This section looks for one among 10 crystals of space group I4/mmm with a mean nearest-neighbour distance of 2.470 Å, within 0.030 Å. Candidates are calculated one at a time with MACE-MPA-0 in MACE. The table lists each candidate with its mean atomic mass, which is already known.

| candidate | mean atomic mass (u) |
|---|---|
| Al3Ag | 47.2 |
| LaNi2B2C | 48.3 |
| VCo3 | 56.9 |
| TiNb4N5 | 49.0 |
| K4I2O | 60.9 |
| Mg3Sn2As2O2 | 54.7 |
| K2Na2H3Cl | 20.3 |
| Zr3GeO8 | 39.5 |
| KLaBi | 129.0 |
| Au3Pd | 174.3 |

Earlier work on crystals of space group I4/mmm gives a rule. A higher mean atomic mass mostly means a larger mean nearest-neighbour distance. The search follows this rule. The search starts with TiNb4N5. It gives 2.153 Å. This is too low. So the next candidate should have a higher mean atomic mass. It is K4I2O, with a mean atomic mass of 60.9 u. It gives 2.886 Å. A straight line through the last two results puts the target at a mean atomic mass of about 54.1 u. Of the candidates left, Mg3Sn2As2O2 comes nearest, at 54.7 u. It gives 2.466 Å. The value is close enough to 2.470 Å. This crystal is therefore the answer.